### Screening crystals that contain rubidium for a target Debye temperature

The task is to find, among 10 crystals that contain rubidium, one with a Debye temperature of 228.91 K, within 20.00 K. Candidates are calculated one after another with r2SCAN in VASP.

The following table collects the mean nearest-neighbour distance of the candidates, as obtained in earlier calculations.

```
candidate,mean nearest-neighbour distance (Å)
RbMnF3 (cubic perovskite),2.29
RbCaF3 (cubic perovskite),2.41
Rb2ZrCl6 (Fm-3m),2.72
Rb2PbCl6 (Fm-3m),2.78
Rb2O (antifluorite),2.93
Rb2NbSbO6 (Fm-3m),2.18
Rb2PtCl6 (Fm-3m),2.60
Rb2NbBiO6 (Fm-3m),2.19
RbAu (CsCl type),3.55
RbH (rock salt),3.00
```

We can use a trend from earlier results for crystals that contain rubidium: those with a larger mean nearest-neighbour distance mostly show a lower Debye temperature. First, Rb2PtCl6 is calculated, with a result of 167.94 K. Because the last result is too low, the next choice is RbMnF3, a crystal with a smaller mean nearest-neighbour distance (2.29 Å). It gives 380.03 K. From a straight line through the two most recent results, the target corresponds to a mean nearest-neighbour distance of about 2.51 Å. The closest remaining crystal is RbCaF3 (2.41 Å), with a result of 375.19 K. The outcome of this search is negative. Based on the results in hand and on the rule that steered the choice of candidates, we expected the right crystal to have a mean nearest-neighbour distance somewhere between 2.41 Å and 2.60 Å. The remaining candidates all lie outside that range, so no further run was set up. Of the crystals computed, Rb2PtCl6 gave the nearest value, 167.94 K.